Which thickness of a hydrogen-capped film with (11-20) faces gives SiC (wurtzite) a band gap of 4.12 eV, within 0.04 eV? This is found by calculation, with r2SCAN in GPAW. Runs are possible only at 4.6, 6.2, 7.7 and 9.2 Å.

At 6.2 Å, the first calculation gives 3.85 eV. Too low. The direction is not yet known, so a second run is made at 4.6 Å. It gives 4.12 eV. This is close enough, and the search ends.